We ask what strain along [0001] under uniaxial stress brings the band gap of Cd4Te2SeS (P3m1) to 0.633 eV, allowing a deviation of 0.010 eV. The answer is sought through calculations with r2SCAN in GPAW. The geometries on which these values rest were obtained earlier by relaxation with PBEsol. At our disposal are runs at the settings -2, -1, 0, +1 and +2 % and at no others, and it is within this set that the answer has to be found.

The first run, at +2 %, gives 0.479 eV. The search began at an end of the available settings, where the result proved too low. With every remaining option on the opposite side, the natural next step was 0 %, and it produced 0.601 eV. The change was in the right direction but fell short, and a run at -1 %, further along, gives 0.652 eV. Although the results for -1 % and 0 %, which are neighbours among the available settings, bracket 0.633 eV, neither falls within the tolerance, and the search closes without success. The closer result belongs to -1 %, at 0.652 eV, and a linear interpolation places the target at roughly -0.6 %.